Using PBE in CP2K, I went through 11 films that contain antimony one at a time to find one with an ionisation energy of 5.07 eV, allowing 0.05 eV.

Values of band gap for all candidates were available from earlier calculations, as follows:

```
candidate          crystal structure                    film  band gap (eV)
Ga2SbAs(11-20)                   R3m                   8.3 Å            0.8
Al2GaSb3(010)                   Imm2                  19.8 Å            0.6
Zr2Rh2BiSb(11-20)                R3m                   9.0 Å            0.2
TlSbTe2(11-20)                  R-3m                   4.5 Å            1.2
GaBSb2(11-20)                    R3m                   4.1 Å            0.9
NaZnSb(100)                   P4/nmm                   8.9 Å            0.2
PbSbBrO2(100)                   I4mm                   5.9 Å            1.1
BaSb2O6(11-20)                 P-31m                  10.8 Å            2.0
Ge6Sb2N4O3(110)                    –  9 Å, Sb at the surface            0.4
Sb4Te3Se3(110)                  C2/m                   7.0 Å            0.8
In3Sb2As(010)                   Imm2                   6.8 Å            0.4
```

Among films that contain antimony, earlier results showed band gap and ionisation energy mostly rising together: a larger band gap usually meant a higher ionisation energy. This guided the choice.

1. The search began with In3Sb2As(010), for which I got 4.72 eV.
2. The result fell short, so the next pick was Al2GaSb3(010), which has a larger band gap (0.6 eV). That gave 4.70 eV.
3. The step to Al2GaSb3(010) led away from the target, against expectation, so the band gap did not tell the whole story. The search continued. Since the value was too low, I went for Sb4Te3Se3(110), with a larger band gap of 0.8 eV. It came out at 5.04 eV.

With this crystal inside the tolerance, the search was complete after three runs.